## Selection of a crystal by band gap among crystals of four elements

The task is to find which of 11 crystals of four elements has a band gap of 0.666 eV, within 0.100 eV. The band gap is calculated for one candidate at a time with PBE+rVV10L in VASP. The input structures were relaxed with PBEsol prior to this work. Known values of the mean atomic mass for all candidates are given in the following table.

| candidate | structure | mean atomic mass (u) |
|---|---|---|
| FeCo3Ni3Ge | P4mm | 60.2 |
| BeCdSeS | R3m | 58.1 |
| NaCu3Ag2Cl6 | P31m | 53.5 |
| ScNbPb2O6 | Fm-3m | 64.8 |
| SrCaZr2O6 | P4/mmm | 40.6 |
| MgTiBi2O6 | R-3 | 58.6 |
| Ba3Zr3Sn2C2 | P-4m2 | 94.7 |
| Ca3Ag3As2P | P-6 | 69.4 |
| TiNbAl2Co8 | R3m | 55.5 |
| LaYAl2O6 | I-42m | 37.8 |
| ZnCd5Se3S3 | P3m1 | 80.0 |

In earlier results for crystals of four elements, mean atomic mass and band gap mostly change in opposite directions. Candidates are chosen accordingly. ScNbPb2O6 is calculated first and gives 2.568 eV. Above target. Next is ZnCd5Se3S3, with a higher mean atomic mass (80.0 u). Result: 0.618 eV. This is the required crystal. The search is complete after two runs.